### A worked search: the mean nearest-neighbour distance of crystals that contain titanium

Which of 14 crystals that contain titanium had a mean nearest-neighbour distance of 2.5448 Å, within 0.0200 Å? To find out, we calculated the mean nearest-neighbour distance of one candidate at a time, using PBE+D3(BJ) in the unnamed plane-wave code. To guide the search, we used the mean atomic mass, which was already known for all candidates. The table below gives it.

```
candidate    structure  mean atomic mass (u)
TiSnSe4           P2/m                  80.4
Hf3TiSe8          C2/m                 101.3
ZrHf2TiS8         P2/m                  62.7
LiTi3S6          P-3m1                  34.3
Ti3ReSe3S5        P3m1                  60.6
NaTiWO4           P3m1                  45.5
Ti3Br2Cl4F6       C2/m                  37.3
Hf2TiWSe3S5         Pm                  82.2
Ti4BrN4Cl3        Fmm2                  36.1
TiSeS            P-3m1                  53.0
Ti3ReS8           Pmm2                  48.9
TiPdMoS6            Cm                  49.2
ZrHfTi2Se8        Pmm2                  83.1
TiSn2Se3S3        P3m1                  68.7
```

From earlier results we knew that, for crystals that contain titanium, the mean nearest-neighbour distance mostly rose with the mean atomic mass. So when we needed a larger mean nearest-neighbour distance, we looked at candidates with a higher mean atomic mass. We started with Hf2TiWSe3S5. Its mean nearest-neighbour distance was 2.4877 Å. We were below the target. Following the rule of thumb, we tried ZrHfTi2Se8, whose mean atomic mass of 83.1 u is higher. The result was 2.5372 Å. Its result fell within the tolerance of the target, and we ended the search after two runs.